I wanted to find the share of N replaced by P at which GaN (wurtzite) has a Young's modulus of 274.48 GPa (tolerance 7.00 GPa), so I ran the unnamed code with PBEsol at several settings. Any run I do has to be at one of 0, 16.7, 66.7, 83.3 and 100 %, as no other settings are possible.

At 16.7 %, the first result was 229.21 GPa.

Since the value was too low and one run says nothing about the direction, I checked 0 % too and found 270.29 GPa. Close enough to the target, so I stopped here.